We want the volume per atom of AgGaS2 (I-42d) to come to 25.87 Å³, give or take 0.20 Å³, by changing the share of S replaced by Se. Each run is a calculation with MACE-MPA-0 in MACE. Only the following settings are available for runs: 0, 25, 50, 75 and 100 %.

The run at 25 % comes first and gives 23.09 Å³. The value is below the target. With only one run we do not yet know the direction, so we try 50 % and obtain 23.95 Å³.

We moved in the right direction, but not far enough. The next run, at 75 %, gives 24.90 Å³. The change was in the right direction but too small. Going further, to 100 %, we find 25.85 Å³. Since this is within the tolerance, the search is finished after four runs.